Minimum optical phonon frequency among crystals of three elements

We look for a minimum optical phonon frequency of 35 cm⁻¹, within 4 cm⁻¹, among 11 crystals of three elements. Each candidate gets its own r2SCAN+rVV10 calculation in the unnamed code. Below are the candidates with their bulk modulus, taken from earlier calculations.

| candidate | structure | bulk modulus (GPa) |
|---|---|---|
| In3As2P | Imm2 | 63.56 |
| GaInSe2 | P6_3mc | 29.31 |
| Ga2CuS4 | P-3m1 | 44.81 |
| YIn2N3 | P-3m1 | 181.35 |
| In4Se3S | P3m1 | 28.73 |
| PbSO4 | Pmn2_1 | 52.73 |
| CaPd5Se | P4/mmm | 127.32 |
| Al3NiPt | P3m1 | 157.16 |
| Zr2SeS3 | P3m1 | 36.65 |
| CrMoS4 | P-6m2 | 56.02 |
| Ca4P2O | I4/mmm | 68.47 |

Earlier results for crystals of three elements show that a higher bulk modulus mostly goes with a higher minimum optical phonon frequency. This guides the choice among these candidates. The search begins with GaInSe2. The result is 18 cm⁻¹. Since the result is too low, the next choice is PbSO4, with a higher bulk modulus of 52.73 GPa. The calculation gives 29 cm⁻¹. A straight line through the two latest results hits the target at a bulk modulus of roughly 65.50 GPa. The best match left is In3As2P with 63.56 GPa. Its value is 54 cm⁻¹. Drawing a straight line through the last two points gives a bulk modulus near 55.33 GPa. CrMoS4, at 56.02 GPa, is the nearest remaining choice. It yields 33 cm⁻¹. This crystal meets the target. No further candidates are needed.